**Matching a target volume per atom in ZrCl3 (P6_3/mcm) by varying the biaxial strain in the (11-20) plane**

The biaxial strain in the (11-20) plane is sought at which the volume per atom of ZrCl3 (P6_3/mcm) reaches 25.664 Å³, within 0.080 Å³. This is answered by calculations with PBE+D3(BJ) in VASP. No settings other than -2, -1, 0, +1 and +2 % can be used for the runs.

First, 0 % is tried. It gives 26.069 Å³. The present value is too high. The side to search is set by a known relation: stretching a crystal usually gives it more volume. Accordingly −2 % is used. It yields 25.289 Å³.

From a linear estimate, the target is expected near −1.0 %. So −1 % is used, as the closest setting. The result is 25.672 Å³. With this, the tolerance is met after three runs. No further runs are made.